The question is which of 10 crystals of three elements has a maximum zone-centre phonon frequency without LO shift of 217.2 cm⁻¹, within 20.0 cm⁻¹. We calculate the maximum zone-centre phonon frequency without LO shift one candidate at a time with MACE-MPA-0 in MACE.

For reference, the known values of mean atomic mass are:

```
candidate          mean atomic mass (u)
SrMnPb2 (I4/mmm)                 139.24
Ta5NbN3 (Cm)                     115.52
NbAl5Ni2 (I4/mmm)                 43.15
Zr2V3Mn (R-3m)                    65.04
Na7Pt4Sb (R3)                     88.58
CoRhRu (P3m1)                     87.64
Hf3Nb3C5 (Cm)                     79.48
Ag2Au7Sn3 (P3m1)                 162.55
CdAuSn8 (C222)                   125.91
Sr3GeSe (P3m1)                    82.89
```

For crystals of three elements, earlier results point to a trend: as the mean atomic mass goes up, the maximum zone-centre phonon frequency without LO shift mostly goes down. So a higher mean atomic mass suggests a lower maximum zone-centre phonon frequency without LO shift, and we pick accordingly. The first candidate is NbAl5Ni2, and its maximum zone-centre phonon frequency without LO shift comes out at 371.1 cm⁻¹. That is too high, so we move to a crystal with a higher mean atomic mass: Hf3Nb3C5, at 79.48 u. It gives 644.7 cm⁻¹. The result for Hf3Nb3C5 moved away from the target, against the rule of thumb, so mean atomic mass is clearly not the whole story. We carry on. Since the value is too high, we try Ag2Au7Sn3, which has a higher mean atomic mass of 162.55 u. Result: 118.3 cm⁻¹. The straight line through the two most recent results hits the target at about 146.94 u in mean atomic mass. Nearest remaining is SrMnPb2, at 139.24 u, giving 150.8 cm⁻¹. Linear estimate from the last two results: a mean atomic mass of about 91.62 u. Among the candidates left, Na7Pt4Sb is closest (88.58 u) and gives 209.8 cm⁻¹. This is the crystal we were looking for, so the search stops after five runs.